The search determines the thickness of a film with (001) faces at which the mean nearest-neighbour distance of ThPd (Pnma) reaches 2.922 Å to within 0.005 Å, using PET-OMat-S calculations in UPET. The runs are restricted to 5.8, 8.7, 11.6 and 14.5 Å.

The first run, at 8.7 Å, gives 2.879 Å. This is too low, and the direction is not yet known, so a second run is made at 5.8 Å, giving 2.818 Å. Since the value moved away from the target, 11.6 Å, on the opposite side, is tried: 2.898 Å. A further step, to 14.5 Å, yields 2.922 Å. The result matches the target of 2.922 Å within the tolerance, so the search ends after four runs.

All runs are summarized below in the order in which they were carried out.

| thickness (Å) | mean nearest-neighbour distance (Å) |
|---|---|
| 8.7 | 2.879 |
| 5.8 | 2.818 |
| 11.6 | 2.898 |
| 14.5 | 2.922 |